### Adjusting the pressure to reach a required mean nearest-neighbour distance of Ca2AuN (Heusler)

The aim is to find the pressure that brings the mean nearest-neighbour distance of Ca2AuN (Heusler) to 2.881 Å, with a tolerance of 0.005 Å. Runs were done with LAK in VASP. Only a fixed set of settings can be used for the runs, namely 0, 2.5, 5, 7.5 and 10 GPa.

The initial run was done at 2.5 GPa and yields 2.910 Å. The value so far is too high. Since pressure usually brings the atoms closer together, the next run uses 7.5 GPa, which gives 2.854 Å. From a straight line through the two most recent results, the target should be met near 5.1 GPa. The run was made at 5 GPa, the nearest possible setting, giving 2.880 Å. This falls within the tolerance, so the search is complete after three runs.

The runs are summarized in the following table, in chronological order.

| pressure (GPa) | mean nearest-neighbour distance (Å) |
|---|---|
| 2.5 | 2.910 |
| 7.5 | 2.854 |
| 5 | 2.880 |